The search runs over 10 crystals that contain hafnium. The target longitudinal speed of sound is 5.92 km/s, within 0.07 km/s. One candidate at a time gets a CHGNet 0.3.0 calculation in the chgnet package. The mean atomic mass is available for all candidates. Here are the values:

```
candidate,structure,mean atomic mass (u)
ZrHfGe2O8,C222,45.2
Ba2HfO4,I4/mmm,73.9
HfCo,CsCl type,118.7
LaHf2CuO6,P4/mmm,65.5
HfV,CsCl type,114.7
HfPbO3,cubic perovskite,86.7
Hf2WSiO8,P2,58.1
Hf2TiTaO8,P2,59.5
Hf2CN,P4/mmm,95.7
HfGeO4,R-3m,52.5
```

We can lean on earlier results for crystals that contain hafnium. In those, the longitudinal speed of sound is mostly lower where the mean atomic mass is higher. So we pick candidates with that in mind. We start with Hf2TiTaO8. The result is 4.99 km/s. That is too low. So we want a crystal whose mean atomic mass is lower. We take ZrHfGe2O8, with a mean atomic mass of 45.2 u. It gives 6.13 km/s. Use the last two results for a linear estimate. It gives a mean atomic mass near 47.8 u. The best match left is HfGeO4, at 52.5 u, which gives 6.03 km/s. The last two results define a straight line. That line reaches the target near a mean atomic mass of 60.5 u. So we take Hf2WSiO8, at 58.1 u, and get 5.65 km/s. Look at the window first. By our rule and the results, the mean atomic mass we want sits between 52.5 u and 58.1 u. Now look at what is left to try. Nothing untried lands between those two values. The nearest result came from HfGeO4, with 6.03 km/s.